Among 15 crystals that contain carbon, we look for one with a band gap of 2.02 eV, to within 0.10 eV. Calculations use rVV10 in VASP 6.6.1, one candidate per run.

The table below gives the known mean atomic mass of every candidate.

```
candidate             mean atomic mass (u)
H7C11N (P2_1/c)                       8.06
TeH3C4 (P2_1/c)                      22.33
ZnH14C14N2Cl2O (P-1)                 10.66
HfSiSnC (P3m1)                       84.32
SiSn4C3 (Pmm2)                       67.37
Te2H16C11 (P-1)                      13.91
Nb2Si4C5 (R-3m)                      32.56
ZrGeSnC (R3m)                        73.64
H2C4NO (P2_1/c)                      10.01
Si2Te5SeC (P3m1)                     87.24
H2Se6C7 (P-1)                        37.33
H9C14NO (P2_1/c)                      8.29
H3CF (P2_1/c)                         6.81
Te6H2C7 (P-1)                        56.78
H27SeC17 (P-1)                        6.90
```

The choice is guided by earlier results for crystals that contain carbon, where a higher mean atomic mass mostly went along with a smaller band gap. The first candidate is SiSn4C3, with a band gap of 0.00 eV. Because the result is too low, Nb2Si4C5 is calculated next. Its mean atomic mass of 32.56 u is lower, and it yields 0.00 eV. That's too low, so next is a crystal with a lower mean atomic mass: H3CF, at 6.81 u. It gives 6.66 eV. A straight line through the last two results puts the target at a mean atomic mass of about 24.75 u. Of the remaining candidates, TeH3C4 comes closest, with 22.33 u, and gives 1.72 eV. Following a straight line through the last two points, we look for a mean atomic mass near 21.39 u. That leads to Te2H16C11 (13.91 u), with a result of 0.22 eV. The result for Te2H16C11 moved away from the target, against the rule of thumb, so the mean atomic mass is not all that counts. The search goes on. Because the result is too low, H7C11N is calculated next. Its mean atomic mass of 8.06 u is lower, and it yields 2.04 eV. That matches the target within the tolerance. This crystal is the one we were looking for.